The question here is at which share of In replaced by Al the formation energy of In4SbAsP2 (Pm) reaches -0.370 eV/atom, within 0.010 eV/atom, and we answer it with revTPSS calculations in VASP. What we have to work with is a fixed set of settings, namely 0, 25, 50, 75 and 100 %.

First we try 75 %. That gives -0.290 eV/atom. Too high, but one run alone doesn't show the direction, so we try 25 % next and get -0.144 eV/atom.

The last step moved us away from the target, so the next run is at 100 %, on the other side. It gives -0.370 eV/atom. That is within the tolerance of the target, so the search stops here.